The aim is to find, among 12 crystals that contain sulfur, one with a band gap of 3.1 eV within 0.1 eV. Candidates are calculated one after the other with PBEsol+D3(BJ) in GPAW 26.7.0. All calculations start from structures relaxed with r2SCAN. For all candidates, the mean atomic mass is known in advance:

```
candidate       structure  mean atomic mass (u)
Zn3CdTeSe2S          Pmm2                 78.27
Zn2SeS                 Pm                 60.45
ZnCdSeS              P3m1                 72.21
ZnCdHg2Se2S2         Pmm2                100.13
Ba2CdS3              Pnma                 80.54
ZnCd3TeSe2S            Pm                 90.03
ZnBeS2              I-42d                 34.63
HgS           zinc blende                116.33
Sr2Cu2SeSF2          P4mm                 56.42
HgS              wurtzite                116.33
Cu4Hg2GeSnS8         Amm2                 68.95
K5NaS3              P-62m                 34.96
```

Earlier results for crystals that contain sulfur show that those with a higher mean atomic mass mostly have a smaller band gap. This trend guides the choice of candidates.

Starting with K5NaS3, the result is 1.4 eV. Being below the target, this calls for a lower mean atomic mass. ZnBeS2, at 34.63 u, gives 3.0 eV. This crystal satisfies the tolerance and is the one looked for, and the search concludes after two runs.